We want the mean nearest-neighbour distance of ZrN (rock salt) at 2.363 Å, within 0.003 Å, and need the share of N replaced by C that gets us there. Method: SevenNet-0, program: SevenNet 0.13.0. The available settings are limited to 0, 25, 50, 75 and 100 %, and the answer must be sought among these.

Run 1 at 50 % gives 2.334 Å. That falls short, but one run isn't enough to pick a direction. At 0 % we get 2.308 Å. The last step went the wrong way, so next is 100 %, on the other side. It gives 2.361 Å. That meets the target: 100 % gives 2.361 Å, after three runs.